Which of 13 crystals of four elements has a formation energy of -0.4229 eV/atom, within 0.1000 eV/atom? The formation energy is calculated with HSE06 in VASP, one candidate at a time. Already available for all candidates is the mean atomic mass:

```
candidate           mean atomic mass (u)
Sr2LuFeO6 (Fm-3m)                   50.2
LiInCd2Se4 (I-42m)                  82.8
ScCdPS (R3m)                        55.1
ScAlGa2O6 (C2/m)                    30.7
AlHgNO (Pmma)                       64.4
SiSnPb2P4 (I-4)                     85.6
RhIrSb2Se2 (P2_1)                  116.1
GaAgHg2S4 (I-42m)                   88.4
ZnSiSbAs (Pc)                       72.5
Y2CuAgO4 (P-6m2)                    51.7
Al4SeCN2 (I-42m)                    28.4
MgHg3Se2S2 (R3m)                   106.0
Mg2Al3GaO8 (R-3m)                   23.4
```

Earlier results for crystals of four elements show that those with a higher mean atomic mass mostly have a higher formation energy. This trend, which holds for crystals of four elements, was used to guide the choice. The first candidate is ScAlGa2O6. Its formation energy comes out as -2.5559 eV/atom. Below target, hence a candidate with a higher mean atomic mass: GaAgHg2S4 (mean atomic mass 88.4 u) gives -0.4183 eV/atom. This matches the target within the tolerance, and the search ends with this crystal.